The question is at which shear strain between [010] and [001] the mean nearest-neighbour distance of NbB (Cmcm) reaches 2.1379 Å, within 0.0010 Å. I answered it with PET-OMat-S calculations in UPET 0.3.1. Runs are possible only at 0, +1.12, +2.25 and +3.38 %.

The first run, at 0 %, gives 2.1535 Å. With the first run at the limit of the range giving a value that was too high, every remaining setting lies on one side of it. Next in line was +1.12 %, which gave 2.1456 Å. The linear estimate from the last two runs is about +2.2 %. The closest setting available is +2.25 %, giving 2.1378 Å. This lies within the tolerance of the target, which ends the search.

Here are the runs, in the order in which they were made:

| strain (%) | mean nearest-neighbour distance (Å) |
|---|---|
| 0 | 2.1535 |
| 1.12 | 2.1456 |
| 2.25 | 2.1378 |